At which biaxial strain in the (110) plane does Pt3Sn (Cu3Au type) have a minimum optical phonon frequency of 90.53 cm⁻¹, within 0.70 cm⁻¹? We answer this question with PBEsol calculations in VASP 6.6.1. We can only run the calculations at -2.25, -1.5, -0.75 and 0 %.

The search starts at -2.25 %, where the result is 76.68 cm⁻¹. I start at one end of the range, and the result falls short. This leaves settings on one side only. With -0.75 %, the value becomes 87.87 cm⁻¹.

Since the last step brings us closer without reaching the target, we go on to 0 %, which gives 90.80 cm⁻¹. The result falls within the tolerance, so no further run is needed.